### Search over biaxial strain in the (111) plane for a target density in Cr2CoO4 (spinel)

At which biaxial strain in the (111) plane does the density of Cr2CoO4 (spinel) come to 5.164 g/cm³, within 0.007 g/cm³? This is determined by calculations with rigid-ion Morse in LAMMPS. No settings other than -2.25, -1.5, -0.75 and 0 % can be run.

Run 1 at 0 %: 5.113 g/cm³.

The result so far is too low, and stretching a crystal usually lowers its density. On that basis the search continues with -0.75 %, which returns 5.161 g/cm³.

This agrees with the target within tolerance, which ends the search.